Using r2SCAN in VASP 6.6.1, we looked for the pressure at which the density of CoNi2Si6 (Immm) comes to 5.08 g/cm³, allowing a deviation of 0.01 g/cm³. The available runs are restricted to 0, 2.5, 5 and 10 GPa, and intermediate settings were not computed.

Starting at 0 GPa, we obtain 5.02 g/cm³. It is known that pressure raises the density. As the value so far is too low, the search turned to 5 GPa, where the result was 5.15 g/cm³. By a linear estimate from the last two results the target lies near 2.3 GPa, so the next run was at 2.5 GPa, the closest available, giving 5.08 g/cm³. The target, 5.08 g/cm³, is thus reached within the tolerance after three runs, and the search ends.